We sought the strain along [100] under uniaxial stress at which the volume per atom of Si5GeSn2 (Cm) reaches 23.42 Å³, within 0.02 Å³, using PBEsol calculations in VASP 6.6.1. The accessible settings are restricted to -2, -1, 0, +1 and +2 %.

The first run, at 0 %, gave 23.52 Å³. So far the result is too high. It is known that stretching a crystal usually gives it more volume. The search therefore moves to −2 %. There the value is 23.32 Å³. From the last two runs, a linear estimate puts the target at about −1.0 %. The run at the nearest setting, −1 %, yielded 23.42 Å³. This meets the tolerance. In total, the search required three runs.